The target is a maximum atomic spin moment of 3.477 μB, within 0.100 μB, among 12 crystals of space group Pmmm. Calculations with PBEsol in SIESTA were done for one candidate at a time. All structures had first been relaxed with PBE, and these relaxed structures were then used for the calculations. For each of the candidates, the density of states near the Fermi level is known from previous calculations. These values are given below.

| candidate | DOS within 0.2 eV of the Fermi level (states/eV per atom) |
|---|---|
| FeNiPt2 | 1.1 |
| Ni5Pt | 1.7 |
| MnFeNiPt | 1.0 |
| Fe2CoNi | 1.0 |
| MnFeCoPt | 0.8 |
| CoNiPt2 | 1.2 |
| NiPdPt2 | 1.6 |
| CoNiRu2 | 1.3 |
| CoNi2Cu3 | 0.8 |
| MnFeCo5Pt | 1.2 |
| Fe2CoCu | 0.9 |
| CoNiPdRu | 1.4 |

Earlier results for crystals of space group Pmmm show that those with a higher density of states near the Fermi level mostly have a smaller maximum atomic spin moment, and this was used to guide the choice of candidates.

I began with NiPdPt2, which gives 0.829 μB. As this is too low, a crystal with a lower density of states near the Fermi level was needed, and MnFeCoPt, at 0.8 states/eV per atom, gives 3.548 μB. This is close enough to 3.477 μB to meet the tolerance, so this crystal is the one that was wanted.